### Screening crystals of space group P4/mmm by Fermi velocity

The question was which of 14 crystals of space group P4/mmm reaches a Fermi velocity of 3.22 ×10⁵ m/s within 0.10 ×10⁵ m/s, and we answered it by calculating one candidate at a time with AM05 in VASP 6.6.1. Each structure was first relaxed with PBE, and these calculations started from the result.

Below, each candidate is shown with its known mean atomic mass.

```
candidate,mean atomic mass (u)
TiRu2Mo,86.49
NbRuN2,55.50
MgTiCu2,49.82
NbAlRu2,80.51
Mn2ZnPd,70.42
Al2CoNi,42.90
Fe2CoPd,69.26
Al2CoPt,76.99
Ga2Co,66.13
ZnNi,62.04
Al2CoRh,53.95
FeCo3,58.16
TiAl,37.42
ZrHfN2,74.43
```

Among crystals of space group P4/mmm, a higher mean atomic mass has mostly gone with a higher Fermi velocity in earlier results, and this guides which candidate to try. A first calculation for NbRuN2 yields a Fermi velocity of 3.92 ×10⁵ m/s. The value is above the target, and the next candidate therefore has a lower mean atomic mass. For MgTiCu2, with 49.82 u, the result is 3.31 ×10⁵ m/s. The result falls within the tolerance, so this is the crystal the search was looking for.